## Finding the biaxial strain in the (11-20) plane that gives Sc3GaO6 (R3) a chosen mean nearest-neighbour distance

This section finds the biaxial strain in the (11-20) plane at which the mean nearest-neighbour distance of Sc3GaO6 (R3) comes to 1.989 Å, within 0.003 Å, using calculations with PET-MAD-S 1.6 in UPET. Calculations are available only at -3, -1.5, 0, +1.5 and +3 %.

The first run, at 0 %, gives 2.009 Å. So far the value is too high. It is known that stretching a crystal usually moves its atoms apart, and this points to -1.5 % as the next setting. The calculation there gives 1.997 Å. Drawing a straight line through the last two results puts the target near -2.5 %. The run is made at -3 %, the nearest available setting, and gives 1.984 Å. No available setting meets the target of 1.989 Å. Its value lies between the results for the neighbouring settings -3 % and -1.5 %, but both miss the tolerance. The nearest is -3 %, at 1.984 Å, and a linear interpolation places the target at about -2.4 %.

Each of the runs described so far appears in the table below, in the order in which it was carried out.

```
strain (%)  mean nearest-neighbour distance (Å)
0                                         2.009
-1.5                                      1.997
-3                                        1.984
```